### Matching a set Debye temperature among crystals of space group Pm that contain nitrogen

Using MACE-MPA-0 in MACE 0.3.16, candidates from 16 crystals of space group Pm that contain nitrogen are calculated one after another until one has a Debye temperature of 520.87 K, within 10.00 K. Already available for all candidates is the mean atomic mass:

| candidate | mean atomic mass (u) |
|---|---|
| TiTaWN3 | 76 |
| Al6As4PN | 42 |
| Zr2Si3GeN8 | 32 |
| YScAl2N4 | 30 |
| SiGeSn4N8 | 49 |
| Sc2GaAsN4 | 36 |
| AlIn2P2N | 55 |
| Zr3Si3N8 | 34 |
| Y3Sc4InN8 | 42 |
| Ta3Nb3C4N2 | 75 |
| Ga6As4PN | 64 |
| GaB2AsN4 | 28 |
| Hf3Ge3N8 | 62 |
| AlGa2BP3N | 36 |
| In6As4PN | 86 |
| ZrSi3GeSnN8 | 34 |

Guide for crystals of space group Pm that contain nitrogen, from earlier results: a higher mean atomic mass mostly comes with a lower Debye temperature. Calculated first, AlIn2P2N has a Debye temperature of 319.88 K. To bring the value up, GaB2AsN4 follows, whose mean atomic mass of 28 u is lower. Result: 598.23 K. Too high. Next comes Al6As4PN, with a higher mean atomic mass of 42 u, giving 383.78 K. Too low. Next comes YScAl2N4, with a lower mean atomic mass of 30 u, giving 554.44 K. A straight line through the last two results puts the target at a mean atomic mass of about 32 u. Of those left, Zr2Si3GeN8 comes nearest (32 u) and gives 514.15 K. This crystal is the one looked for, found after five runs.